Screening crystals that contain yttrium for a target elastic constant C11

We look for a crystal among 11 crystals that contain yttrium whose elastic constant C11 is 191 GPa, to within 8 GPa. Each candidate is calculated in turn, using PET-OMAD-S in UPET.

The formation energy of each candidate is known from earlier calculations. The values are listed below.

| candidate | formation energy (eV/atom) |
|---|---|
| YInN2 (P3m1) | -0.81 |
| Y3InN4 (I4/mmm) | -1.35 |
| YGa3N4 (Pm-3m) | -0.38 |
| Y6InPbC2 (P4/mmm) | -0.64 |
| YZnAu (I4mm) | -0.56 |
| Y2GaP3 (P-6m2) | -0.92 |
| YGaGe (P-62m) | -0.59 |
| Y2ScAlN4 (R3m) | -1.66 |
| YGaN2 (P-4m2) | -0.93 |
| Y5Bi3 (P6_3/mcm) | -0.81 |
| YInN2 (P4/nmm) | -0.87 |

Earlier results indicate a rule for crystals that contain yttrium. Those with a higher formation energy mostly show a lower elastic constant C11. The search relies on this rule. First, YInN2 (P4/nmm) is calculated. The result is 281 GPa. Too high, so we move to a higher formation energy. The candidate is YZnAu, at -0.56 eV/atom. The calculation yields 101 GPa. A straight line through the last two results puts the target at a formation energy of about -0.72 eV/atom. Of the crystals left, Y6InPbC2 comes nearest with -0.64 eV/atom, and it gives 177 GPa. This is too low. A crystal with a lower formation energy is next: YInN2 (P3m1), with -0.81 eV/atom. It gives 190 GPa. This crystal meets the requirement. The search ends after four runs.